The goal is a band gap of 4.0 eV for SiBPN4 (R3), with a tolerance of 0.1 eV. We vary the biaxial strain in the (10-10) plane and calculate each case with PBEsol+D3 in SIESTA. The choice is restricted. Runs are possible at 0, +1.5, +3 and +4.5 %, and not at values in between.

A first calculation at +1.5 % gives 3.8 eV. Too low. Since one run gives no direction, the next run is at +3 %, and it yields 3.7 eV.

This moved the value away from the target, so we go the other way. At 0 % the result is 4.0 eV. That is close enough to 4.0 eV, and we can stop here.

Here are all the runs from this text, set out in order. The first row is the first run made.

```
strain (%)  band gap (eV)
1.5                   3.8
3                     3.7
0                     4.0
```